For BaSrHf2O6 (P4/mmm), we searched for the strain along [010] under uniaxial stress yielding a density of 7.79 g/cm³ within 0.01 g/cm³, with each run calculated at the PBE+D3(BJ)-ATM level in the unnamed plane-wave code. Runs can be carried out only at -2, -1, 0, +1 and +2 %, with no intermediate settings.

A first calculation at 0 % gives a value of 7.83 g/cm³.

So far the value is too high. It is known that stretching a crystal usually lowers its density, and the search therefore continues with +2 %, for which we obtain 7.75 g/cm³.

A straight line through the last two runs reaches the target at about +1.0 %. The nearest available setting is +1 %, which gives 7.79 g/cm³.

The value is within the tolerance, which ends the search.